Among 10 crystals that contain magnesium, we look for one with a formation energy of -0.7058 eV/atom, within 0.0700 eV/atom. Each candidate is calculated in turn, using LDA in VASP. The candidates and their known mean atomic masses are as follows.

```
candidate         mean atomic mass (u)
MgNbPt2 (P4/mmm)                 126.8
Mg5CdAs4 (P-42m)                  53.4
MgZrBi2 (R-3m)                   133.4
MgSiN2 (I-42d)                    20.1
MgGa5P4 (R3m)                     49.7
Mg3Cd4HgSe8 (Pm)                  84.7
Sr3MgIrO6 (R-3c)                  52.3
Mg3Sc3Tl2 (Amm2)                  77.1
MgZn3O4 (Pm-3m)                   35.6
Mg2AsI (P3m1)                     62.6
```

In earlier results for crystals that contain magnesium, candidates with a higher mean atomic mass have mostly had a higher formation energy, which points the search in a useful direction.

Our first choice is MgZn3O4. Its formation energy is -2.0023 eV/atom. The result lies below the target. We therefore move to Mg3Sc3Tl2, with a higher mean atomic mass of 77.1 u, and obtain -0.2054 eV/atom. A straight line through the last two results puts the target at a mean atomic mass of about 65.5 u. Of the candidates left, Mg2AsI comes nearest (62.6 u), and it gives -0.7097 eV/atom. That matches -0.7058 eV/atom within the tolerance, so this crystal is the one sought, found after three runs.